At which strain along [001] under uniaxial stress does the mean nearest-neighbour distance of CsPH2O4 (P2_1/m) come to 1.464 Å, within 0.001 Å? I settle this with AM05 calculations in SIESTA. The protocol allows runs at -4.5, -3, -1.5 and 0 % and at no other settings.

Run 1 is at 0 %. It gives 1.477 Å. The last run left the value too high. Given that stretching a crystal usually moves its atoms apart, the next setting should be -1.5 %. With it I get 1.474 Å. The last step went the right way, but not far enough. I go on to -3 % and obtain 1.469 Å. The linear estimate from the last two runs is about -4.5 %. The closest setting is -4.5 %. It gives 1.463 Å. With 1.463 Å at -4.5 %, the target of 1.464 Å is met. I needed four runs.